# Finding the biaxial strain in its plane that gives Hf3TiS8 (single layer) a chosen minimum direct gap

Our target is a minimum direct gap of 0.701 eV for Hf3TiS8 (single layer), within 0.010 eV. We vary the biaxial strain in its plane and calculate each setting with PBE in GPAW 26.7.0. All structures here are relaxed beforehand with PBEsol. The answer has to come from a fixed set of settings, because runs are possible only at -2, -1, 0, +1 and +2 %.

Our first setting is +1 %. It gives 0.658 eV. We fall short of the target, but one point does not tell us which way to move. A second run at +2 % gives 0.730 eV. Settings +1 % and +2 % are neighbours, and their results bracket 0.701 eV. Neither result is close enough. We report +2 % as the closest, at 0.730 eV, and a linear interpolation puts the target near +1.6 %.